Which pressure gives Tl (hcp) a density of 16.37 g/cm³? We accept results within 0.50 g/cm³. The calculations use the unnamed code with r2SCAN. The choice is limited to -2, -1, 0, 3, 7, 15, 30, 50, 75 and 100 GPa. A run at a setting in between is not possible.

We begin with 0 GPa and obtain 11.29 g/cm³. The last run gives a value that is too low. The next setting follows from the fact that pressure raises the density. It is 3 GPa, and it gives 12.19 g/cm³. A straight line through the last two runs reaches the target at about 16.9 GPa. The nearest available setting is 15 GPa. It gives 14.41 g/cm³. By a straight line through the last two runs, the target lies near 25.6 GPa. The nearest setting is 30 GPa. It yields 16.15 g/cm³. It is within the tolerance. So four runs were enough to reach the target.